**The band gap of crystals that contain silver and the search for a wanted value**

Among 9 crystals that contain silver, we look for one whose band gap comes to 1.32 eV within 0.07 eV, calculating the band gap with mTASK in VASP for one candidate after another. All structures had first been relaxed with PBEsol, and the present calculations were carried out on these relaxed structures. The mean atomic mass is already known for every candidate and is listed in the table below.

| candidate | structure | mean atomic mass (u) |
|---|---|---|
| Ga2AgAuS4 | I-4 | 71.57 |
| Ga2AgAuS4 | P222_1 | 71.57 |
| ZnAg2SiS4 | I-4 | 54.68 |
| Ga2AgAsSeS | C222_1 | 72.21 |
| Ga2AgAsS2 | I-4m2 | 64.39 |
| Ga2AgAsSe2 | I-4m2 | 80.03 |
| InAgS2 | R-3m | 71.70 |
| InAgSe2 | R-3m | 95.16 |
| AgGaS2 | I-42d | 60.43 |

Earlier results for crystals that contain silver show that those with a higher mean atomic mass mostly have a smaller band gap. This guides the choice among the candidates.

The search starts with AgGaS2, and the result is 2.26 eV. The value is above the target, and the next candidate is therefore InAgS2, whose mean atomic mass of 71.70 u is higher. Its result is 0.48 eV. The last two results, read as a straight line, place the target at a mean atomic mass of about 66.38 u. This points to Ga2AgAsS2, the nearest of the remaining candidates at 64.39 u, which gives 1.36 eV. At 1.36 eV, the result for Ga2AgAsS2 falls within the tolerance, and no further candidates need to be calculated.